The volume per atom of Cu (hcp) should come to 11.490 Å³, within 0.009 Å³. The strain along [0001] under uniaxial stress that achieves this is sought with PET-MAD-S 1.6 in UPET. At -1.6, -0.8, 0, +0.8 and +1.6 % a run is possible, and at no other setting.

The first run, at 0 %, gives 11.449 Å³. Current value: too low. It is known that stretching a crystal usually gives it more volume. Accordingly, +1.6 % comes next and gives 11.542 Å³. By a linear estimate, the target lies near +0.71 %. The next run uses the nearest setting, +0.8 %, and returns 11.494 Å³. Here the search ends, since the result is within the tolerance.